# Biaxial strain in the (0001) plane as a means of setting the minimum direct gap of Zn6SeS5 (P3m1)

This study identifies, by calculation, the biaxial strain in the (0001) plane required for the minimum direct gap of Zn6SeS5 (P3m1) to equal 2.69 eV within 0.01 eV. All runs use HSE06@PBE as implemented in GPAW. Structural relaxation was carried out beforehand at the PBEsol level. Runs are available exclusively at -3, -2, -1 and 0 %, and no intermediate settings were examined.

A first run is performed at 0 % and gives 2.74 eV. The starting setting lay at the end of the available range and produced a value that was too high. Only settings on one side are thus admissible, and −1 %, tested next, gives 2.72 eV.

The direction of the last step was correct but its size too small. Continuing to −2 % gives 2.69 eV. This value meets the target within the tolerance, and no further calculations are required.